## Tuning the mean nearest-neighbour distance of AlGa2N3 (P3m1) through the pressure

To find the pressure at which AlGa2N3 (P3m1) attains a mean nearest-neighbour distance of 1.925 Å, within 0.002 Å, we performed a series of PET-OMat-S calculations with UPET 0.3.1. Since runs are possible only at 0, 3, 6 and 12 GPa, the answer is restricted to these values.

The first calculation, at 0 GPa, gives 1.936 Å. It is known that pressure usually brings the atoms closer together. As the current result was too high, this pointed to 3 GPa as the next setting, and the run there gave 1.925 Å. With 1.925 Å at 3 GPa, the target is met, and the search was completed in two runs.